At which biaxial strain in the (0001) plane does the volume per atom of Al4NiPt3 (R3) reach 13.69 Å³, within 0.02 Å³? We answer this with LDA calculations in VASP. The search is limited to the settings -0.5, 0, +0.5 and +1 %.

Starting at 0 %, the calculation gives 13.66 Å³. The current result is too low, and stretching a crystal usually gives it more volume. The next run therefore uses +1 % and yields 13.81 Å³. Between 0 % and +1 % the result crosses the target, so we run at +0.5 % and get 13.74 Å³. Both neighbouring settings, 0 % and +0.5 %, miss the tolerance, although their results lie on either side of the target of 13.69 Å³. Of the two, 0 % is closer, with 13.66 Å³. A linear estimate puts the target at about +0.19 %.